At which pressure does the maximum zone-centre phonon frequency without LO shift of In2SbAs (P3m1) reach 212.18 cm⁻¹, within 1.00 cm⁻¹? Calculations with r2SCAN in VASP answer this. Calculations are available only at the following settings: 0, 1.5, 3 and 4.5 GPa.

At 0 GPa, the result is 203.87 cm⁻¹. The opening run took the outermost setting and fell short of the target. This leaves a single direction open. Moving to 3 GPa gives 219.10 cm⁻¹. Drawing a straight line through the last two results puts the target near 1.6 GPa. At the nearest setting, 1.5 GPa, the result is 211.90 cm⁻¹. With this value inside the tolerance, no further runs are needed.